We look for the strain along [001] under uniaxial stress that brings the volume per atom of Ta2O5 (Cmmm) to 14.107 Å³. A deviation of 0.020 Å³ is allowed. The method is PBE, in VASP 6.6.1. The choice of setting is limited to -2.4, -1.6, -0.8 and 0 %.

We begin at 0 % and get 14.146 Å³. So far the value is too high. Since stretching a crystal usually gives it more volume, we move to −1.6 %. The result is 13.952 Å³. Between −1.6 % and 0 % the target is crossed. The next setting is −0.8 %. It gives 14.049 Å³. No available setting hits 14.107 Å³. It lies between the results for −0.8 % and 0 %, and both are outside the tolerance. The best is 0 %, with 14.146 Å³. A straight line between the two results gives about −0.32 %.

For reference, the table below shows each run in turn.

<table>
<tr><th>strain (%)</th><th>volume per atom (Å³)</th></tr>
<tr><td>0</td><td>14.146</td></tr>
<tr><td>−1.6</td><td>13.952</td></tr>
<tr><td>−0.8</td><td>14.049</td></tr>
</table>